**The density across crystals of two elements and the search for a target value**

The task is to find, among 13 crystals of two elements, a crystal whose density is 7.5 g/cm³, within 0.3 g/cm³. Each candidate is calculated in turn with PET-MAD-S 1.6 as implemented in UPET.

The following table gives the mean atomic mass, which is known for all candidates.

| candidate | structure | mean atomic mass (u) |
|---|---|---|
| Cs2Se | P6_3/mmc | 114.9 |
| Ni3S4 | C2/m | 43.5 |
| RhRu2 | CdI2 type | 101.7 |
| AlAu | Pnma | 112.0 |
| PtSb | NiAs type | 158.4 |
| Ag3Sn | Fm-3m | 110.6 |
| LaAg | CsCl type | 123.4 |
| MgNi | CsCl type | 41.5 |
| VC | rock salt | 31.5 |
| LaPt2 | cubic Laves | 176.4 |
| HfO2 | P4_2/nmc | 70.2 |
| NiB | Cmcm | 34.8 |
| TaC | P6_3/mmc | 96.5 |

Among crystals of two elements, a higher mean atomic mass has mostly gone together with a higher density in earlier results, and the choice of candidates is guided by this.

Starting with RhRu2, we obtain a density of 12.4 g/cm³.

This is too high, so a crystal with a lower mean atomic mass comes next: NiB, whose mean atomic mass is 34.8 u. It gives 7.3 g/cm³.

This crystal matches the target of 7.5 g/cm³ within the tolerance and is the one that was looked for.